**A search over crystals that contain cobalt for a set net spin moment per atom**

Exercise: which of 16 crystals that contain cobalt has a net spin moment per atom of 0.309 μB, within 0.040 μB? The net spin moment per atom is calculated with PBEsol in VASP 6.6.1, one candidate at a time. Start with what is known. Earlier calculations give the following volumes per atom for the candidates.

```
candidate     structure  volume per atom (Å³)
AlCo               R-3m                 11.95
Co2NiB             Pnma                  9.04
CoAgPdSn             Pm                 15.42
Al2Co2CuPt        P-4m2                 15.12
MnCo2Ni4Ru        P-4m2                 10.96
Co4Cu                Cm                 10.53
MnCoS             P-43m                 13.26
Fe2Co3Ni3Pd        P31m                 11.12
Co6Cu             P-3m1                 10.49
CoIr2Ru3           C2/m                 13.09
Al2Co3Ni2Cu3         Pm                 11.40
Mn2FeCo            Immm                 10.72
Sr2FeCoO6        P4/mmm                 10.84
Cd2Co              Fddd                 17.08
CoNi2Pd            Pmm2                 11.61
Mn3Co2NiGe6        Cmmm                 13.94
```

Earlier results for crystals that contain cobalt show that those with a larger volume per atom mostly have a smaller net spin moment per atom. We use this to choose the next candidate.

First we calculate Mn3Co2NiGe6. This gives 0.404 μB. Too high. We move to a larger volume per atom and choose Al2Co2CuPt (15.12 Å³). This gives 0.475 μB. For Al2Co2CuPt the value moved the wrong way. The rule of thumb fails here. The volume per atom alone does not decide the result. We continue. We are too high. A crystal with a larger volume per atom should help. CoAgPdSn has 15.42 Å³ and gives 0.321 μB. The calculation for CoAgPdSn gives 0.321 μB, within the tolerance. The answer is CoAgPdSn, found after three runs.